We searched for the thickness of a film with (010) faces that brought the mean nearest-neighbour distance of Li2O (Pnma) to 1.88 Å, within 0.01 Å, using optB88-vdW calculations in CP2K. Only the settings 4.6, 6.2, 7.7 and 9.3 Å were accessible to the calculations.

Starting at 9.3 Å, the calculation returned 1.91 Å. The first result, obtained at the end of the available range, was too high. Only one direction was left to search, and 7.7 Å was tried next. It gave 1.90 Å.

That moved toward the target without reaching it, and we continued to 4.6 Å, which gave 1.84 Å. The results at 4.6 Å and 7.7 Å bracketed the target. A run at 6.2 Å, in between, gave 1.88 Å. That result was close enough to 1.88 Å, so the search stopped after four runs.